Calculations with GFN1-xTB in tblite 0.8.0 are used to find out at which strain along a shortest lattice vector under uniaxial stress the mean nearest-neighbour distance of ZrS2 (single layer) equals 2.539 Å, within 0.001 Å. Only the following settings are available for runs: 0, +1, +2 and +4 %.

The run at 0 % comes first and gives 2.546 Å.

The result at the extreme setting exceeds the target, which leaves settings on a single side. Of these, +1 % is the next to run, and it returns 2.543 Å.

A straight line through the last two runs reaches the target at about +2.3 %. The nearest available setting is +2 %, which gives 2.539 Å.

This result is close enough to the target of 2.539 Å, and we stop here after three runs.